At which share of Se replaced by S does the formation energy of La2Se2O (P2_1/c) come to −2.68 eV/atom, within 0.01 eV/atom? We answer this with PBEsol runs in VASP. The only settings we can calculate are 0, 12.5, 62.5, 87.5 and 100 %.

Starting point 12.5 %. Result: −2.62 eV/atom.

The result lies above the target. To find out which way to go, we run at 0 % and get −2.60 eV/atom.

We fit a straight line to the last two runs, which hits the target near 50 %. The run at 62.5 %, closest to that, gives −2.68 eV/atom.

The result falls within the tolerance, and the search ends.